Target longitudinal speed of sound: a search over crystals that contain carbon

Calculations with r2SCAN+rVV10 in VASP 6.6.1 are run on 10 crystals that contain carbon, one after the other, until one has a longitudinal speed of sound of 8.9 km/s within 0.2 km/s.

Earlier calculations provide the mean nearest-neighbour distance for all candidates. They are listed here.

| candidate | structure | mean nearest-neighbour distance (Å) |
|---|---|---|
| HfSiC2 | P-4m2 | 1.993 |
| SnC | zinc blende | 2.182 |
| Y6AlGaC2 | Fm-3m | 2.631 |
| Si5C3 | P-43m | 1.987 |
| SiC | zinc blende | 1.884 |
| Si5Ge2C | P-42m | 2.141 |
| GeC | zinc blende | 1.985 |
| NbC | rock salt | 2.251 |
| TiSiC2 | P-4m2 | 1.939 |
| TiC | rock salt | 2.163 |

Among crystals that contain carbon, earlier results link a larger mean nearest-neighbour distance to a lower longitudinal speed of sound in most cases. We use this to choose.

The first candidate is HfSiC2. Its longitudinal speed of sound comes out at 5.8 km/s. The result falls short of the target. We move to SiC, with a smaller mean nearest-neighbour distance of 1.884 Å, and get 12.5 km/s. The linear estimate for the mean nearest-neighbour distance is about 1.943 Å. TiSiC2 comes closest among the remaining candidates, at 1.939 Å. Result: 9.0 km/s. This crystal matches the target. No further candidates are needed.